Which of 10 crystals of space group I-4m2 has a minimum optical phonon frequency of 38.0 cm⁻¹, within 4.0 cm⁻¹? To find out, the minimum optical phonon frequency is calculated with PBE in VASP 6.6.1 for one candidate at a time.

As a starting point, the bulk modulus of each candidate is taken from earlier calculations and shown in the table.

| candidate | bulk modulus (GPa) |
|---|---|
| Mg3Te2S | 39.7 |
| MgZn2SeS2 | 61.4 |
| Hg3Te2S | 38.2 |
| GaIn2SbAs2 | 46.3 |
| ZrGeO4 | 165.8 |
| AlGa4Sb5 | 45.3 |
| Al2TlP3 | 69.7 |
| YNbSi2O8 | 191.0 |
| LaNbSi2O8 | 168.2 |
| Hg5Se3S2 | 45.3 |

Within crystals of space group I-4m2, earlier results show the minimum optical phonon frequency mostly rising as the bulk modulus does, so that a higher bulk modulus points to a higher minimum optical phonon frequency. This guides the selection. Calculated first, YNbSi2O8 has a minimum optical phonon frequency of 120.9 cm⁻¹. The result lies above the target. The next candidate therefore has a lower bulk modulus, namely Al2TlP3 at 69.7 GPa, and gives 63.7 cm⁻¹. Since the value exceeds the target, the search moves to Hg3Te2S, whose bulk modulus of 38.2 GPa is lower. Its result is 13.4 cm⁻¹. Drawing a straight line through the last two points, one expects the target at a bulk modulus of roughly 53.6 GPa. The nearest remaining crystal is GaIn2SbAs2, with 46.3 GPa, which yields 40.1 cm⁻¹. This meets the target: GaIn2SbAs2 gives 40.1 cm⁻¹, after four runs in total.